We seek the biaxial strain in the (010) plane at which MoB (Cmcm) has a mean nearest-neighbour distance of 2.075 Å, to within 0.001 Å, and determine it with r2SCAN calculations in VASP. For this question the available settings are -0.5, 0, +0.5 and +1 %, and the answer must be drawn from among them.

We begin at 0 % and obtain 2.083 Å. The value so far is too high. Since stretching a crystal usually moves its atoms apart, the next setting lies on the side that corrects this, and it is -0.5 %. It gives 2.075 Å. The result meets the target of 2.075 Å within the tolerance, which ends the search after two runs.